The search concerns 15 crystals of 5 elements, and the goal is a maximum zone-centre phonon frequency without LO shift of 1007.28 cm⁻¹, within 30.00 cm⁻¹. With r2SCAN in the unnamed plane-wave code, the candidates are calculated one at a time.

Values of the mean nearest-neighbour distance, known from earlier calculations, are available for all candidates and are gathered below.

```
candidate,structure,mean nearest-neighbour distance (Å)
BaSrHfSnO6,Pmmm,2.2245
AlGaCu2Se2S2,C2,2.3163
ZnAl3GaCdO8,R3m,1.9405
BaSr2MgSi2O8,P-3m1,1.8512
BaSr2MgGe2O8,P-3m1,1.9324
Zn2Cd2TeSe2S,P3m1,2.5075
ZnAg2SnSe3S,Cm,2.4534
NaCdAgSiS4,I-4,2.3129
ScAlCu2SeS3,P1,2.3108
AlTlCu2SeS3,P1,2.3352
Ca3LiMgB3N6,R-3m,1.7202
Sr3TaIn3Si2O14,P321,1.9049
AlGaIn2AsN3,Cm,2.0645
LiCdAgSiS4,I-4,2.2753
CaMg2ZnCd2O6,Cm,2.0231
```

For crystals of 5 elements, earlier results link a larger mean nearest-neighbour distance to a lower maximum zone-centre phonon frequency without LO shift in most cases. The choice of the next candidate follows this rule.

A first calculation, for ZnAl3GaCdO8, yields a maximum zone-centre phonon frequency without LO shift of 819.53 cm⁻¹. Since the value falls short of the target, the search moves to BaSr2MgSi2O8, whose mean nearest-neighbour distance of 1.8512 Å is smaller. Its result is 1013.20 cm⁻¹. Here the target of 1007.28 cm⁻¹ is met, and the crystal in question has been found after two runs.